At which pressure does the density of TiAlCu2 (Heusler) reach 6.5 g/cm³, within 0.1 g/cm³? We answer this with calculations using PET-OMAD-S in UPET. One practical point before we go on: calculations can be done only at 0, 4, 8 and 16 GPa.

Our first run is at 8 GPa. It gives 6.7 g/cm³.

Our result is too high, so we need to move the setting. We know that pressure raises the density. That points us to 4 GPa, which gives 6.5 g/cm³. This result is within the tolerance, and we are done after two runs.